One at a time, candidates from 14 sulfur-doped crystals are calculated with PBEsol in Quantum ESPRESSO, until one shows a substitution energy of 2.4 eV within 0.1 eV.

The table below lists the change in volume per atom of every candidate, taken from earlier calculations.

```
candidate  crystal structure                                                              defect  change in volume (%)
Rb2Te           antifluorite                                           S-doped, cell of 24 atoms                 -3.24
Ge3N4                  Fd-3m                                           S-doped, cell of 28 atoms                  4.93
TaMoN2                 P-3m1                                           S-doped, cell of 36 atoms                  2.43
Al4As3P                 Pmm2  S-doped, −2.4% biaxial strain in the (001) plane, cell of 32 atoms                 -0.10
Cu4BrCl3                P3m1                                           S-doped, cell of 32 atoms                 -0.14
Ti4AlInC2              P-6m2                                           S-doped, cell of 32 atoms                  2.06
Al2Ga2PN3               P3m1                                           S-doped, cell of 32 atoms                  0.08
Zr3NbN4                 Cmmm                                           S-doped, cell of 32 atoms                  3.00
Zr5HfCN5                P3m1                                           S-doped, cell of 36 atoms                  2.55
B3AsN2                  P3m1                                           S-doped, cell of 24 atoms                 -1.65
Ti4NbN5                 C2/m                                           S-doped, cell of 30 atoms                  3.71
SrSnF4                  R-3m                                           S-doped, cell of 24 atoms                  4.39
Sc3InN4                 R-3m                                           S-doped, cell of 32 atoms                  3.18
Ge3Sn3N8                 P-6                                           S-doped, cell of 28 atoms                  5.16
```

Among sulfur-doped crystals, a larger change in volume per atom has mostly gone with a higher substitution energy in earlier results, and the search uses this as a guide. Starting with S-doped TaMoN2, the substitution energy comes out at 2.0 eV. That is too low, so a crystal with a larger change in volume per atom comes next: S-doped Zr3NbN4, whose change in volume per atom is 3.00 %. It gives 2.5 eV. This crystal is the one that was looked for, so the search ends after two runs.